Bi2I3Br3 (single layer): the share of Br replaced by Cl for a given band gap

The task is to find the share of Br replaced by Cl at which Bi2I3Br3 (single layer) has a band gap of 3.519 eV, within 0.006 eV. The calculations use HSE06@PBE in GPAW 26.7.0. The structures were relaxed with PBE before these calculations. The available settings are limited to 0, 33.3, 66.7 and 100 %.

A first calculation at 33.3 % yields 3.481 eV.

The value is too low. A single run gives no direction, so the next try is at 0 %. The result is 3.452 eV.

A straight line through the last two runs reaches the target near 77 %. The nearest available setting is 66.7 %, which gives 3.522 eV.

This is within the tolerance of the target. The search ends with three runs in total.